A numerical search through crystals of four elements for a wanted effective hole mass

I want to find, among 14 crystals of four elements, one with an effective hole mass of 1.125 mₑ, within 0.100 mₑ. I compute the candidates one after another with PBE in CP2K. All structures used here had first been relaxed with rev-vdW-DF2. For each candidate the band gap is available from earlier calculations and is listed here.

| candidate | structure | band gap (eV) |
|---|---|---|
| HgWSO6 | P-42_1m | 1.647 |
| AgSbNCl | R3m | 0.359 |
| ZrHf2Pb3O9 | P4mm | 2.209 |
| HgWSeO6 | P-42_1m | 2.154 |
| W2Mo2Te7Se | P3m1 | 0.553 |
| WMo3Te4S4 | Pm | 0.551 |
| HfSnSeS3 | P3m1 | 0.504 |
| ScGe2SbTe5 | P3m1 | 0.410 |
| GeSnI2Br2 | R3m | 1.796 |
| WMo3Te4Se4 | Pm | 0.647 |
| ZnCdGe2O4 | Cm | 1.073 |
| Ge4TeSe2S | Cm | 0.632 |
| WMoTe2Se2 | P-6m2 | 0.430 |
| TlAgTeO3 | Iba2 | 2.028 |

Among crystals of four elements, a larger band gap has mostly gone with a larger effective hole mass in earlier results. I let this guide my choice.

For the first candidate, HfSnSeS3, the result is 0.330 mₑ.

The last value is too low. I continue with ZnCdGe2O4, whose band gap of 1.073 eV is larger, and get 0.775 mₑ.

From a straight line through the previous two points, I expect the target at a band gap of roughly 1.521 eV. I calculate HgWSO6 (1.647 eV), the nearest one left, and obtain 3.235 mₑ.

Outcome: no crystal found. The window for the band gap set by the results and the search rule runs from 1.073 eV to 1.647 eV, and I have no untried candidate inside it. Closest result: ZnCdGe2O4, 0.775 mₑ.